# Finding the biaxial strain in the (0001) plane that gives AlAgSeS (R3m) the wanted minimum optical phonon frequency

The question here is at which biaxial strain in the (0001) plane the minimum optical phonon frequency of AlAgSeS (R3m) reaches 45.6 cm⁻¹, within 0.5 cm⁻¹. Calculations with r2SCAN+D3(BJ) in the unnamed plane-wave code are used to answer it. The available settings are limited to -3, -1.5, 0, +1.5 and +3 %, and no runs are possible between or beyond them.

We start at 0 %, which gives 42.2 cm⁻¹. The result is too low. To see which way to move, a second run is made at +1.5 %, giving 43.8 cm⁻¹. A linear estimate from the last two runs puts the target at about +3.2 %. We run the nearest available setting, +3 %, and get 45.7 cm⁻¹. That result is close enough to 45.6 cm⁻¹, and the search stops.